## A crystal with the wanted maximum zone-centre phonon frequency without LO shift among crystals of space group P-3m1

The aim is to find, among 12 crystals of space group P-3m1, one with a maximum zone-centre phonon frequency without LO shift of 423.8 cm⁻¹, within 20.0 cm⁻¹. We calculate the maximum zone-centre phonon frequency without LO shift for one candidate at a time with PBE+D3(BJ) in VASP 6.6.1.

The candidates and their known values of mean atomic mass are listed below.

| candidate | mean atomic mass (u) |
|---|---|
| Zr2Hf3Se10 | 101 |
| GeSnSe4 | 85 |
| GaInSe2 | 86 |
| CaMg2N2 | 23 |
| GaInSeS | 74 |
| NiO2 | 30 |
| MgB2Cl8 | 30 |
| ZnAl2SnO6 | 33 |
| MgB2Br8 | 62 |
| MgB2F8 | 18 |
| Zr2Hf3S10 | 69 |
| NbTeSe | 100 |

Among crystals of space group P-3m1, a higher mean atomic mass has mostly gone with a lower maximum zone-centre phonon frequency without LO shift in earlier results, and the search uses that as a guide.

Starting with GeSnSe4, we get 271.0 cm⁻¹. The result is below the target, so the next candidate should have a lower mean atomic mass. Zr2Hf3S10, with 69 u, comes out at 351.9 cm⁻¹. A straight line through the last two results puts the target at a mean atomic mass of about 55 u. Of the crystals left, MgB2Br8 comes nearest (62 u) and gives 632.2 cm⁻¹. This search comes up empty. The results from three runs and the selection rule put the wanted mean atomic mass between 62 u and 69 u, and no remaining candidate has a value in that span. For reference, the closest was Zr2Hf3S10 at 351.9 cm⁻¹.